Suppose we want the density of Fe9CoPt2 (C2/m) to be 10.56 g/cm³, give or take 0.03 g/cm³. What biaxial strain in the (001) plane is needed? Calculations with PBEsol, using VASP 6.6.1, will tell us. You cannot pick any setting you like, though. A run can be carried out at 0, +1.5, +3 and +4.5 % only.

We begin at 0 %, which gives 10.95 g/cm³. So far the value is too high. Since stretching a crystal usually lowers its density, the next setting to try is +3 %, which gives 10.56 g/cm³. This lies within the tolerance, so the search is finished after two runs.